## Finding the shear strain between [100] and [010] that gives Sc2AlIn3N6 (C2/m) a chosen minimum direct gap

The question is which shear strain between [100] and [010] brings the minimum direct gap of Sc2AlIn3N6 (C2/m) to 2.758 eV, within 0.005 eV. Runs with r2SCAN in GPAW 26.7.0 are used to find it. Only the settings 0, +1.12, +2.25 and +3.38 % are accessible in the calculations.

The initial setting is 0 %. It gives 2.869 eV.

The first run was made at an extreme setting. Its result was too high. This left only the settings on one side as candidates. The next choice was +1.12 %, which gave 2.847 eV.

The change was in the right direction but insufficient. The search continues at +2.25 %, which yields 2.807 eV.

Following a straight line through the two latest results, the target should lie near +3.6 %. The run is made at +3.38 % and yields 2.760 eV.

The result meets the target of 2.758 eV within the tolerance. No further run is needed, and the search ends after four runs.

The runs described above are summarised below in chronological order.

\begin{tabular}{lr}
\hline
strain (\%) & minimum direct gap (eV) \\
\hline
0 & 2.869 \\
1.12 & 2.847 \\
2.25 & 2.807 \\
3.38 & 2.760 \\
\hline
\end{tabular}